For MgGeN2 (R3m), we look for the biaxial strain in the (0001) plane that brings the maximum zone-centre phonon frequency without LO shift to 838.2 cm⁻¹, allowing a tolerance of 2.0 cm⁻¹. Each run is a PBEsol calculation in VASP 6.6.1. We are restricted here to a fixed set of settings, namely -1.6, -0.8, 0, +0.8 and +1.6 %.

At +1.6 %, the first calculation yields 803.9 cm⁻¹. Since the first run sat at an extreme setting and gave too low a value, only one direction is left to search. The next run used +0.8 %. It gave 811.8 cm⁻¹. A straight line through the last two runs reaches the target at about -1.87 %. The nearest setting available is -1.6 %, which gives 837.3 cm⁻¹. With this, the target of 838.2 cm⁻¹ is met within the tolerance, and we stop.